This search concerns TiPdMoSe6 (single layer): which biaxial strain in its plane gives a film height of 3.939 Å, within 0.008 Å? Each run is a PBE calculation in Quantum ESPRESSO. Only the settings -2.4, -1.2, 0, +1.2 and +2.4 % are available, so the search is limited to these values.

Run one is at 0 %. It gives 3.896 Å.
This falls short of the target. A second run at +1.2 % shows how the value responds, giving 3.853 Å.
Following a straight line through the two latest results, the target should lie near −1.2 %. The run at −1.2 %, the nearest setting, gives 3.937 Å.
This meets the target of 3.939 Å within the tolerance. The search is complete.